Which of 10 crystals that contain nickel has a Fermi velocity of 3.53 ×10⁵ m/s, within 0.20 ×10⁵ m/s? The Fermi velocity is calculated for one candidate at a time with vdW-DF-C09 in SIESTA.

For each candidate, the mean nearest-neighbour distance is already known from earlier calculations:

\begin{tabular}{lr}
\hline
candidate & mean nearest-neighbour distance (Å) \\
\hline
ZnNiBi2 (P-3m1) & 2.6579 \\
NiPt3 (Cu3Au type) & 2.7069 \\
TiZnNi2 (Heusler) & 2.5097 \\
Ni2Pt (Immm) & 2.5416 \\
NiRuBi2 (P-3m1) & 2.7282 \\
InNi2Sn (Heusler) & 2.7142 \\
NiPdBi2 (P-3m1) & 2.7318 \\
NiCu (Cmmm) & 2.4193 \\
Hf2Ni (antifluorite) & 2.6537 \\
Co2NiPd (Pmm2) & 2.4775 \\
\hline
\end{tabular}

The choice is guided by a trend seen in earlier results for crystals that contain nickel: those with a larger mean nearest-neighbour distance mostly show a higher Fermi velocity.

Starting with ZnNiBi2, the Fermi velocity comes out at 6.48 ×10⁵ m/s.

To bring the value down, a crystal with a smaller mean nearest-neighbour distance is chosen: TiZnNi2, at 2.5097 Å. It gives 3.58 ×10⁵ m/s.

This crystal is the one that was looked for, so the search ends after two runs.